### Matching the minimum direct gap of Sr2HfSnO6 (P4/mmm) to a target value through the pressure

The pressure at which the minimum direct gap of Sr2HfSnO6 (P4/mmm) reaches 3.46 eV, within 0.02 eV, is sought by calculations with PBEsol in Quantum ESPRESSO 7.5. No settings other than 0, 2, 4 and 6 GPa were considered in the runs.

A first run at 2 GPa gives 3.24 eV.

With the value too low and only one run available, the direction is unknown. A second run is therefore made at 6 GPa, giving 3.47 eV. The target of 3.46 eV is met within the tolerance, and the search is stopped.